# Selecting from crystals that contain cadmium by formation energy

The task was to identify, among 13 crystals that contain cadmium, a crystal with a formation energy of -0.976 eV/atom ± 0.050 eV/atom. I calculated candidates one by one using rVV10 in the unnamed code. Below, each candidate is shown with its mean atomic mass, known in advance.

```
candidate           mean atomic mass (u)
CdSnTe2 (P-6m2)                   121.58
Cd3HgO4 (P2/m)                     75.23
Zr4Ti4CdAg3 (I4mm)                 82.70
MgCd3Sn2O6 (P4mm)                  57.91
Mg5CdPb6O12 (I4mm)                 69.55
CdSnSe2 (P4mm)                     97.27
CdAsSe3 (R-3)                      84.85
CdSb4Te7 (P-3m1)                  124.39
In2CdSnO4 (P4mm)                   65.59
CdCoSe2 (P-4m2)                    82.32
Cd2AsPSe6 (R3)                     80.45
CdGeSe3 (R3m)                      84.39
Cd5Ge3O8 (Cm)                      56.75
```

For crystals that contain cadmium, earlier results show that a higher mean atomic mass mostly goes with a higher formation energy, and I choose the next candidate on that basis. Starting candidate: CdSnSe2, result -0.251 eV/atom. Since the value exceeds the target, I took Mg5CdPb6O12, whose mean atomic mass is lower at 69.55 u. The result was -1.673 eV/atom. A straight line through the last two results puts the target at a mean atomic mass of about 83.14 u. Of the remaining candidates, Zr4Ti4CdAg3 comes nearest (82.70 u), and it gave -0.058 eV/atom. Linear estimate: mean atomic mass of about 75.23 u. Nearest remaining candidate: Cd3HgO4, 75.23 u. Result: -0.962 eV/atom. This is the crystal the search was meant to find, and no further candidates need checking.